The share of S replaced by O at which ZnS (zinc blende) reaches a target volume per atom

For ZnS (zinc blende), we search for the share of S replaced by O that brings the volume per atom to 13.6 Å³. A result within 0.4 Å³ counts as a match. The method is PBEsol, and the program is VASP 6.6.1. Only the following settings are possible for the runs: 0, 25, 50, 75 and 100 %.

We begin with a run at 100 %. It gives 11.8 Å³. The search started at one end of the range, and the result was too low. That leaves only the settings on one side. I chose 50 % for the next run. The result was 15.2 Å³. Fitting a straight line to the last two runs, we expect the target at about 74 %. We run at 75 %, as close as we can get. The result is 13.4 Å³. This is within the tolerance of the target, so the search ends.